### A target minimum direct gap among crystals that contain carbon

We want a crystal with a minimum direct gap of 3.89 eV, to within 0.20 eV, from a list of 14 crystals that contain carbon. The calculations, with SCAN in VASP 6.6.1, go one candidate at a time. The crystal structures used here had been relaxed beforehand with a different method, r2SCAN.

Each candidate comes with a known mean atomic mass, as listed here.

```
candidate          mean atomic mass (u)
SnP2H5CI3 (Amm2)                   48.2
Al4C3 (R-3m)                       20.6
SiCO4 (P-3m1)                      17.3
MnCO3 (R-3c)                       23.0
SnAs2H5CI3 (Amm2)                  55.5
Ca4CBr4 (I4/mmm)                   54.7
Na2PtC2 (P-3m1)                    53.0
ScH3C3O6 (R3m)                     13.8
ZrSi2C3 (I-4m2)                    30.6
CaCO3 (R-3c)                       20.0
SrCO3 (R-3c)                       29.5
Ca4CI4 (I4/mmm)                    75.5
CaC2 (I4/mmm)                      21.4
MgC2 (I4/mmm)                      16.1
```

Among crystals that contain carbon, a higher mean atomic mass has mostly gone together with a smaller minimum direct gap in earlier results, and the search makes use of this.

First in line is MnCO3, with a result of 3.44 eV.

The result is below the target. Turning to a crystal with a lower mean atomic mass, we pick SiCO4 (17.3 u) and get 2.41 eV.

Contrary to what the mean atomic mass suggested, SiCO4 takes the result further from the target. The rule of thumb has its limits, and we carry on. Since the value falls short, the search moves to ScH3C3O6, whose mean atomic mass of 13.8 u is lower. It gives 4.06 eV.

The search stops at ScH3C3O6, whose result of 4.06 eV meets the target, after three runs.